At which uniaxial strain along z does the pressure of K2S (antifluorite) reach 0.10 GPa, within 0.04 GPa? To answer this, calculations with PBEsol in the unnamed code are run at several settings. A run is possible at each of -3, -2.5, -2, -1.5, -1, -0.5, +0.5, +1, +1.5, +2 and +3 %, and these are the only settings we can use.

The first run, at +3 %, gives -0.56 GPa. The result up to this point is too low. It is known that stretching a crystal lowers the pressure in it, so the setting has to be shifted accordingly, and with +1 % the calculation gives -0.19 GPa.

From the last two points, a straight line hits the target at about -0.57 %. Running at -0.5 %, as close as the settings allow, yields 0.11 GPa. This meets the target of 0.10 GPa within the tolerance, and so the search is finished.